## Finding the biaxial strain in the (100) plane that gives SnO (Pmn2_1) a chosen minimum direct gap

The question here is at which biaxial strain in the (100) plane the minimum direct gap of SnO (Pmn2_1) reaches 2.28 eV, to within 0.01 eV. We answer it with r2SCAN+D3(BJ) calculations in GPAW 26.7.0. Runs were not possible at arbitrary settings. We could use -1.5, -1, -0.5 and 0 % and no others.

To start, we try −0.5 %, which gives 2.31 eV. The value is above the target. With only one point we cannot yet say in which direction to move, so we try 0 % next and get 2.34 eV. A straight line through the last two runs reaches the target at about −1.00 %. The nearest available setting is −1 %, which gives 2.28 eV. This result meets the target within the tolerance, so we stopped the search at this point.